# Data for crystals that contain gallium: locating a given transverse speed of sound

Calculations with SevenNet-0 in SevenNet are used to find, among 11 crystals that contain gallium, one whose transverse speed of sound is 2.64 km/s within 0.04 km/s. Candidates are taken one at a time. The table below gives the mean nearest-neighbour distance of each candidate, taken from earlier calculations.

```
candidate   structure  mean nearest-neighbour distance (Å)
GdY3Ga4O12         Pm                               2.0591
GaIn4AsP4         R3m                               2.5254
AlGaInP3         P3m1                               2.4142
AlGaIn2S6       P-6m2                               2.4598
LuGaO3            R-3                               2.0252
Al3GaCd2S8         C2                               2.3177
Ga6BiPO14         R3m                               1.8260
Al2GaInO6         R32                               1.9469
ScGaIn2O6          R3                               2.0665
Li2Ga2S3O          Pc                               2.0781
AlGaIn3P5        Imm2                               2.4716
```

For crystals that contain gallium, previous results indicate that the mean nearest-neighbour distance and the transverse speed of sound tend to move in opposite directions, a larger mean nearest-neighbour distance mostly accompanying a lower transverse speed of sound. The next candidate is chosen with this in mind. The search starts with AlGaInP3, which gives 2.80 km/s. This is too high, so the next candidate has a larger mean nearest-neighbour distance: AlGaIn3P5, with 2.4716 Å. It gives 2.64 km/s. This crystal matches the target within the tolerance and is the one sought.